Biaxial strain in the (0001) plane as a route to a target density in RbCd4As3 (R-3m)

The aim is to find the biaxial strain in the (0001) plane at which RbCd4As3 (R-3m) has a density of 5.545 g/cm³, within 0.010 g/cm³. Each run is a PET-OMat-S calculation in UPET 0.3.1. Runs can only be done at -1, 0, +1 and +2 %.

At −1 %, the first value is 5.611 g/cm³.

So far the result is too high. It is known that stretching a crystal usually lowers its density. This points to 0 % as the next setting, which gives 5.544 g/cm³.

This result is close enough to the target, so no further run is needed.